**Selecting from crystals that contain antimony by mean nearest-neighbour distance**

Which of 11 crystals that contain antimony has a mean nearest-neighbour distance of 2.985 Å, within 0.030 Å? To answer this, we calculate the mean nearest-neighbour distance with r2SCAN+D3(BJ) in VASP 6.6.1, one candidate at a time. For each candidate we already know the mean atomic mass, as the following table shows.

| candidate | structure | mean atomic mass (u) |
|---|---|---|
| Bi3SbSe4S2 | Cm | 112.9 |
| SiSbS3 | R-3 | 49.2 |
| AlGaInSb3 | P3m1 | 96.1 |
| SbS2 | C2/m | 62.0 |
| Bi3SbTe5S | Cm | 141.9 |
| Sb2Te | P-3m1 | 123.7 |
| Al3GaSb2As2 | Amm2 | 68.0 |
| Ga5SbTe7Se2 | P3m1 | 101.4 |
| InAlSb2 | P3m1 | 96.3 |
| InBi2SbTe6 | Cm | 142.0 |
| AlInSbAs | Pmm2 | 84.6 |

For crystals that contain antimony, a higher mean atomic mass has mostly gone together with a larger mean nearest-neighbour distance in earlier results. We use this to decide which candidate to try. The first candidate is InAlSb2, with a mean nearest-neighbour distance of 2.706 Å. Below the target: a higher mean atomic mass is needed, and Sb2Te, at 123.7 u, gives 2.985 Å. This crystal therefore meets the target, and the search stops after two runs.